## Selecting from crystals of four elements by effective electron mass

We have 12 crystals of four elements and want one with an effective electron mass of 0.737 mₑ, within 0.030 mₑ. The effective electron mass is calculated for one candidate at a time, with PBE+D4 using CP2K.

We begin with what is already known. Earlier calculations provide the band gap for every candidate, and these values are collected here.

| candidate | structure | band gap (eV) |
|---|---|---|
| Zn8Te4SeS3 | I-4m2 | 0.90 |
| SrZnAsF | P4/nmm | 0.72 |
| K4LiInF8 | C2/m | 3.91 |
| AgPH2O2 | C2/m | 2.15 |
| Rb2CaH2Cl2 | P4/mmm | 3.76 |
| K4LiGaF8 | C2/m | 4.67 |
| Ba6Bi2PN | P-3m1 | 0.35 |
| AlGa2In3P6 | P31m | 0.95 |
| Ba2H3NO6 | P-62m | 2.70 |
| K4LiAlF8 | C2/m | 5.82 |
| NaSrIn3P4 | P-43m | 0.34 |
| Al6Sb3AsP2 | Pmm2 | 0.87 |

Since earlier results for crystals of four elements show that a larger band gap mostly goes with a larger effective electron mass, we can use the band gap to guide the choice.

1. The search starts with AlGa2In3P6, which gives 0.122 mₑ.
2. As the value falls short of the target, a crystal with a larger band gap is chosen next. This is AgPH2O2, at 2.15 eV, and the result is 0.732 mₑ.

This crystal therefore meets the target, and the search stops after two runs.